Which of 14 crystals of space group R-3m has a density of 5.491 g/cm³, within 0.200 g/cm³? To find out, the density is calculated with CHGNet 0.3.0 in the chgnet package for one candidate at a time. For every candidate we already know the mean atomic mass, as given in the following table.

| candidate | mean atomic mass (u) |
|---|---|
| B6P | 13.69 |
| HfGeO4 | 52.52 |
| AgRu | 104.47 |
| K4ZnP2 | 40.53 |
| FeS | 43.95 |
| Al3Ni | 34.91 |
| RbLaO2 | 64.09 |
| InCuO2 | 52.59 |
| InAgO2 | 63.67 |
| CaMgO2 | 24.10 |
| MgZnO2 | 30.42 |
| CdNiO2 | 50.78 |
| NaNiO2 | 28.42 |
| CaSn4O8 | 49.45 |

The search is guided by a trend seen in earlier results for crystals of space group R-3m, namely that those with a higher mean atomic mass mostly also have a higher density.

Our first calculation is for InCuO2, and the result is 6.176 g/cm³.

The result lies above the target, and we therefore turn to a crystal with a lower mean atomic mass: FeS, whose mean atomic mass is 43.95 u. It gives 5.422 g/cm³.

This is close enough to the target of 5.491 g/cm³, so this is the crystal we set out to find.